Which of 10 crystals of three elements has a transverse speed of sound of 2.58 km/s, within 0.05 km/s? We calculate the transverse speed of sound with HSE12s in the unnamed plane-wave code, one candidate after another.

For each candidate, the mean nearest-neighbour distance is already known from earlier calculations:

```
candidate  structure  mean nearest-neighbour distance (Å)
SrIrAs      P6_3/mmc                               2.7071
Al2NiAg      Heusler                               2.6222
LaZnSi      P6_3/mmc                               2.7246
Al3NiAg2      P4/mmm                               2.6529
Ti2Pb2O5      P4/mmm                               2.1198
Al2NiCu      Heusler                               2.5225
ScAgS2       P-42_1m                               2.5547
LiCo2Si      Heusler                               2.3219
Sr2Ti2O5      P4/mmm                               2.1096
YAgS2        P-42_1m                               2.6368
```

Earlier results establish a rule that holds for crystals of three elements: as the mean nearest-neighbour distance rises, the transverse speed of sound mostly falls. This rule steers the search. The first candidate is SrIrAs, and its transverse speed of sound comes out as 2.05 km/s. Since the result is too low, the next candidate has a smaller mean nearest-neighbour distance. We choose ScAgS2 (2.5547 Å) and obtain 2.75 km/s. A straight line through the last two results crosses the target at a mean nearest-neighbour distance near 2.5917 Å. We therefore calculate Al2NiAg, whose mean nearest-neighbour distance of 2.6222 Å is closest, and get 2.58 km/s. With this value within the tolerance, the search has found its crystal after three runs.